### A target band gap among crystals that contain lutetium

The task is to pick from 16 crystals that contain lutetium the one whose band gap is 5.98 eV, to within 0.20 eV. Each candidate in turn is calculated with SCAN, using VASP. The table below shows the volume per atom of each candidate, as found in earlier calculations.

```
candidate,volume per atom (Å³)
KLuZr2O6 (Pmm2),14.6
LaLuY2O6 (Pm),14.0
LuAlO3 (R3m),11.3
CsLuCdSe3 (Cmcm),30.9
LaLuO3 (P3m1),14.3
CsLuCdS3 (Cmcm),27.8
LuSc2AlO6 (P-6m2),11.9
LuYO3 (R-3c),13.9
LuTa2AlO8 (P2),11.2
LuAl3O6 (R3),9.4
LuIr2Si2 (I4/mmm),15.6
LuScO3 (R-3c),13.3
Lu3InC (Pm-3m),21.2
LaLuAl2O6 (P-3m1),12.3
LuTe (WC type),27.0
LuNbO4 (Cmmm),12.7
```

A guide for crystals that contain lutetium: when the volume per atom is larger, the band gap is mostly smaller. Earlier results show this.

First comes LuYO3, with a result of 3.64 eV. This lies below the target. We move to a smaller volume per atom and pick LuAl3O6 (9.4 Å³). It gives 5.87 eV. So this crystal is the one. The search took two runs.